The target is a band gap of 1.7 eV, within 0.1 eV, among 10 crystals that contain tin. The band gap is obtained for one candidate at a time from SCAN calculations in VASP. The crystal structures used here had previously been relaxed with PBE+D3(BJ).

The known mean atomic masses of the candidates are listed in the table below.

| candidate | structure | mean atomic mass (u) |
|---|---|---|
| Pt2SnSe3S3 | Cm | 93.6 |
| SnSeS | P-3m1 | 76.6 |
| Sn4Se5S3 | Cm | 80.5 |
| SnS2 | P6_3mc | 60.9 |
| SnTeSe | P3m1 | 108.4 |
| TiSnS4 | P3m1 | 49.1 |
| WSnSe2S2 | P-6m2 | 87.4 |
| Hf3Sn2Te4Se6 | P3m1 | 117.1 |
| MgSnO2 | P4mm | 43.8 |
| TiSnS4 | P2/m | 49.1 |

Among crystals that contain tin, a higher mean atomic mass has mostly gone with a smaller band gap in earlier results, and the search makes use of this.

A first calculation for SnSeS yields 0.8 eV. Since the value is too low, a candidate with a lower mean atomic mass follows, namely MgSnO2 with 43.8 u. The calculation gives 1.7 eV. This identifies the crystal sought, after two runs.